The question for VInCd2O6 (C2/m) is at which strain along [001] under uniaxial stress its uniaxial stress reaches -3.9 GPa, within 0.4 GPa. I am answering it with MACE-MPA-0 calculations in MACE 0.3.16. My runs are restricted to -2, -1, +1 and +2 %.

My first calculation was at -1 %. The result is -2.1 GPa. The value so far was too high. Since more stretching needs more tensile stress, I moved to -2 %, on the side this points to, and obtained -4.2 GPa. This result lies within the tolerance, and I ended the search at this point. The runs, interpolated, give about -1.86 % as the setting for exactly -3.9 GPa.